### The biaxial strain in the (001) plane at which ZrHf2TiN4 (Pmm2) has the wanted in-plane stress

The question is which biaxial strain in the (001) plane gives ZrHf2TiN4 (Pmm2) an in-plane stress of -10.029 GPa, to within 0.900 GPa. I answered it with PET-MAD-S 1.6 calculations in UPET. Runs are only available at -2, -1, +1 and +2 %.

A first run at +1 % gives 4.293 GPa. The value is too high, and since more stretching needs more tensile stress, the next run uses -1 %. It gives -4.627 GPa. A linear estimate from the last two runs points to about -2.2 %, so I ran the nearest setting, -2 %: -9.640 GPa. Close enough to -10.029 GPa, so that ends the search after three runs.